Calculations with HSE06@PBE in GPAW are used to locate the biaxial strain in the (0001) plane at which the band gap of Mo2SeS3 (P3m1) equals 0.98 eV to within 0.02 eV. All calculations used structures relaxed beforehand with rev-vdW-DF2. Runs are available only at -0.8, 0, +0.8 and +1.6 %.

The first run, at 0 %, gives 1.27 eV. Above target. A second point at -0.8 % is needed to see the direction and gives 1.30 eV. The step went the wrong way. At +0.8 %, on the other side, the result is 1.16 eV. The last step went the right way but not far enough, so the next run is at +1.6 %. It gives 0.99 eV. The result matches the target of 0.98 eV within the tolerance, so the search stops after four runs.